I searched for the biaxial strain in the (001) plane that gave ZrWTe8 (P422) a density of 7.221 g/cm³ within 0.020 g/cm³, calculating each setting with PBEsol in GPAW. Only the settings 0, +1.2, +2.4 and +3.6 % were available for runs, so I could not check anything in between.

The first run, at 0 %, gave 7.510 g/cm³.

The result so far was too high, and stretching a crystal usually lowers its density. That pointed to +2.4 % as the next setting, which gave 7.225 g/cm³.

The result was within the tolerance, which ended the search after two runs.